# A target effective electron mass among crystals that contain silicon

This search looks for a crystal with an effective electron mass of 1.4 mₑ, within 0.1 mₑ, among 11 crystals that contain silicon. The effective electron mass is calculated with PBEsol in VASP 6.6.1, one candidate at a time.

The table below gives the known band gap of each candidate. The values are taken from earlier calculations.

| candidate | structure | band gap (eV) |
|---|---|---|
| KAgSiO3 | C2/c | 1.6 |
| Si2N2O | Imm2 | 4.7 |
| ZnSiO3 | Imm2 | 2.5 |
| HfSi2GeO8 | C2 | 4.5 |
| ZnSiO3 | Amm2 | 2.8 |
| BaNa2SiSe4 | I-42m | 2.2 |
| Zr2HfSiO8 | Pm | 2.7 |
| Ba3NbGa3Si2O14 | P321 | 3.5 |
| NbInSi2O8 | I-4m2 | 3.0 |
| HfSiGeSnO8 | C2 | 3.4 |
| Zr2SiN4 | Imma | 0.7 |

The choice of candidates is guided by earlier results for crystals that contain silicon. In these, the effective electron mass is mostly larger when the band gap is larger.

The search begins with NbInSi2O8, which gives an effective electron mass of 1.6 mₑ. The value is too high. ZnSiO3 (Imm2) is calculated next, because its band gap of 2.5 eV is smaller. The result is 0.3 mₑ. The last two results define a straight line in band gap. This line meets the target near 2.9 eV. ZnSiO3 (Amm2) is nearest to that, at 2.8 eV, and gives 0.4 mₑ. Search outcome: no match. The wanted crystal should have a band gap between 2.8 eV and 3.0 eV, according to the results and the rule that guided the search. The remaining candidates all lie outside this range. Of the crystals computed, NbInSi2O8 came closest, with 1.6 mₑ.